Problem: which of 12 crystals of space group P-3m1 has a linear thermal expansion coefficient at 300 K of 14.41 ×10⁻⁶/K, within 0.70 ×10⁻⁶/K? The linear thermal expansion coefficient at 300 K is calculated with PET-OMAD-S in UPET 0.3.1, one candidate at a time. The following table lists the shear modulus of each candidate, known from earlier calculations.

| candidate | shear modulus (GPa) |
|---|---|
| CdPb2Te3 | 16.97 |
| Bi2SO2 | 40.90 |
| VMoC2 | 216.84 |
| ZrTi2Os3 | 103.69 |
| La2SeO2 | 37.74 |
| Sn3Te2S | 23.11 |
| RhRu | 160.74 |
| Pb3Te2S | 19.15 |
| YSc2N3 | 146.27 |
| NiCuSb2 | 40.38 |
| SrCd2As2 | 28.50 |
| Ca3TlCd2 | 21.39 |

In earlier results for crystals of space group P-3m1, the shear modulus and the linear thermal expansion coefficient at 300 K mostly move in opposite directions: a higher shear modulus, a smaller linear thermal expansion coefficient at 300 K. This trend guides the search among the candidates. We start with ZrTi2Os3. The result is 6.57 ×10⁻⁶/K. Too low, so a lower shear modulus is chosen: SrCd2As2, at 28.50 GPa. Result: 14.84 ×10⁻⁶/K. This crystal meets the target 14.41 ×10⁻⁶/K within the tolerance, so it is the one sought. The search ends after two runs.